The task is to find the biaxial strain in the (001) plane that brings the volume per atom of Ag3SnP7 (P2_1/m) to 19.424 Å³, within 0.050 Å³. Each run is a calculation with PBEsol in VASP. Runs are possible only at the settings 0, +1, +2 and +3 %.

Start with a run at +3 %. This gives 20.354 Å³. We have a value that is too high. It is known that stretching a crystal usually gives it more volume. That points the search toward +1 %. With +1 % we obtain 19.744 Å³. A linear estimate from the last two runs gives about 0.0 %. The nearest setting we can use is 0 %. There the value is 19.453 Å³. This is within the tolerance. The search ends here.

The table that follows repeats each run described above. The runs are given in the order in which they were made.

```
strain (%),volume per atom (Å³)
3,20.354
1,19.744
0,19.453
```